The aim is to find the share of Te replaced by Se at which the mean nearest-neighbour distance of BeTe (zinc blende) reaches 2.2425 Å, within 0.0100 Å, using PET-MAD-S 1.6 calculations in UPET. We can run the calculations at 0, 25, 50, 75 and 100 %, and at no other settings.

The first run, at 75 %, gives 2.2774 Å. Since the value is too high and a single run gives no direction, 25 % is tried next, with a result of 2.3476 Å.

A straight line through the last two runs reaches the target at about 100 %. The nearest available setting is 100 %, which gives 2.2361 Å. The search is complete after three runs, since the value meets the tolerance.